Question: which of 15 crystals that contain oxygen reaches a band gap of 4.281 eV, to within 0.200 eV? Candidates are run one after another with PBE+D3 in GPAW. The crystal structures were relaxed with PBE before these calculations.

Here is the mean atomic mass of every candidate, known beforehand:

\begin{tabular}{lr}
\hline
candidate & mean atomic mass (u) \\
\hline
SiGeO4 (P2\_1) & 27.5 \\
Si2N2O (Cmc2\_1) & 20.0 \\
ZnBe3O4 (Amm2) & 19.6 \\
InP3O9 (Cc) & 27.1 \\
BaSnP2O8 (C2/m) & 37.2 \\
ZnGeO3 (C2/c) & 37.2 \\
SiO2 (P4\_12\_12) & 20.0 \\
AlInP6O18 (P1) & 23.7 \\
SiGeSn2O8 (P2/m) & 38.8 \\
Bi4TeSO4 (P4/mmm) & 106.0 \\
Si2SnO6 (C222) & 30.1 \\
SiGeN2O (P2\_1) & 28.9 \\
GeO2 (Pbcn) & 34.9 \\
BeO (P4\_2/mnm) & 12.5 \\
SnO2 (Pbcn) & 50.2 \\
\hline
\end{tabular}

The choice is guided by earlier results for crystals that contain oxygen, where the band gap is mostly smaller when the mean atomic mass is higher.

The search begins with Bi4TeSO4, at 0.000 eV. Since that is too low, we pick SnO2, whose mean atomic mass is lower at 50.2 u. Its result is 0.752 eV. The result is below the target, so the next candidate should have a lower mean atomic mass. BeO, with 12.5 u, comes out at 7.063 eV. A straight line through the last two results puts the target at a mean atomic mass of about 29.1 u. Of the crystals left, SiGeN2O comes nearest (28.9 u) and gives 3.609 eV. A linear estimate from the last two results points to a mean atomic mass of about 25.7 u. The closest remaining candidate is InP3O9, at 27.1 u, and it gives 4.415 eV. So this is the crystal we were looking for.